## Adjusting pressure to set the lattice parameter c of Pb3SeS2 (Immm)

For Pb3SeS2 (Immm), the pressure giving a lattice parameter c of 12.432 Å, within 0.020 Å, was sought. The runs used MACE-MPA-0 in MACE 0.3.16. Runs were available for 0, 2, 4, 6 and 8 GPa, and only for these.

The run at 0 GPa came first and yielded 12.917 Å. The result up to this point was too high, and pressure usually shortens the lattice parameters. The search accordingly moved to 2 GPa, where the value was 12.754 Å. A straight line through the last two runs reached the target at about 6.0 GPa. The nearest available setting was 6 GPa, which gave 12.496 Å. Since the last step had not gone far enough, the search continued to 8 GPa. The result was 12.390 Å. For the target of 12.432 Å, the search stopped at the neighbouring settings 6 GPa and 8 GPa, whose results lay on opposite sides of it and outside the tolerance. Of these, 8 GPa came closer, with 12.390 Å. A straight-line estimate between the two gave about 7.2 GPa.